Screening crystals of space group R-3m for a target mean nearest-neighbour distance

Here the candidates are 11 crystals of space group R-3m, and the target is a mean nearest-neighbour distance of 2.8809 Å within 0.0400 Å. We compute it with r2SCAN+rVV10 in the unnamed plane-wave code for one crystal at a time.

The table lists the mean atomic mass of the candidates, which is known in advance.

```
candidate  mean atomic mass (u)
Sc2GeTe4                   96.1
BaI2                      130.4
Cs2NaCoF6                  46.2
Mg3ZnO4                    25.3
InCu                       89.2
GaS                        50.9
BaCoF6                     38.8
InAgO2                     63.7
Mg3Zn2O5                   28.4
SrCoF6                     32.6
AlNi                       42.8
```

Among crystals of space group R-3m, a higher mean atomic mass has so far mostly gone with a larger mean nearest-neighbour distance. This guides the choice of the next candidate.

The first calculation, for BaCoF6, gives 1.9605 Å.

With the value too low, the next choice is Sc2GeTe4, which has a higher mean atomic mass of 96.1 u and gives 2.8878 Å.

This crystal matches the target of 2.8809 Å, and the search ends after two runs.